Using LDA in SIESTA, I searched for the biaxial strain in the (001) plane at which the calculated mean nearest-neighbour distance of MgSn5O6 (P4mm) equals 2.1718 Å to within 0.0010 Å. Calculations can be carried out only at the following settings: 0, +0.75, +1.5 and +2.25 %.

My first run used 0 % and gave a value of 2.1642 Å. Given that stretching a crystal usually moves its atoms apart, and that the value so far was too low, the appropriate next setting was +0.75 %. At this setting I found 2.1719 Å.

The result agrees with the target within the tolerance, and the search was complete after two runs. If I interpolate between the runs, I obtain about +0.740 % as the setting giving exactly 2.1718 Å.